The question is at which biaxial strain in the (001) plane the volume per atom of NiF2 (P4_2/mnm) reaches 11.00 Å³, within 0.02 Å³. Calculations with PBEsol in GPAW answer it. The set of accessible settings is limited to -1.6, -0.8, 0, +0.8 and +1.6 %.

At -0.8 %, the first run gives 10.81 Å³. Status: the value is too low. Known relation: stretching a crystal usually gives it more volume. Next setting: +0.8 %. Result: 11.00 Å³. The target of 11.00 Å³ is met within the tolerance. The search stops here.